The task is to pick out, from 11 crystals that contain antimony, a crystal whose maximum zone-centre phonon frequency without LO shift is 303 cm⁻¹ within 20 cm⁻¹. Each candidate is calculated in turn with PET-OMat-S, using UPET 0.3.1.

The mean atomic mass of each candidate is already known and is listed below.

```
candidate          mean atomic mass (u)
LiLaCdSb2 (Pmmm)                  100.4
AgAu4Sb (P-6m2)                   169.6
InSb (wurtzite)                   118.3
RhSb3 (Im-3)                      117.0
In2B2SbP3 (Fmm2)                   58.2
ScSbTe2Se (Imm2)                  100.2
Cd2SbCl (R-3m)                     95.5
GePbSb2TeSe4 (Cm)                 107.4
Cs3BiSbCl9 (P3m1)                  74.9
Ga5Sb4N (Imm2)                     85.0
AlBSbAs (Pmm2)                     58.6
```

Earlier results for crystals that contain antimony show that those with a higher mean atomic mass mostly have a lower maximum zone-centre phonon frequency without LO shift, so I used that to guide the choice. First came Cd2SbCl. Its maximum zone-centre phonon frequency without LO shift came out at 122 cm⁻¹. Since the result is below the target, I moved to a lower mean atomic mass and took AlBSbAs (58.6 u), which gave 539 cm⁻¹. From the two latest results, a straight line suggests a mean atomic mass of roughly 79.5 u. Among the remaining candidates, Cs3BiSbCl9 is closest with 74.9 u. Its result was 289 cm⁻¹. That matches the target of 303 cm⁻¹ within the tolerance, so this is the crystal I was looking for. It took three runs to find it.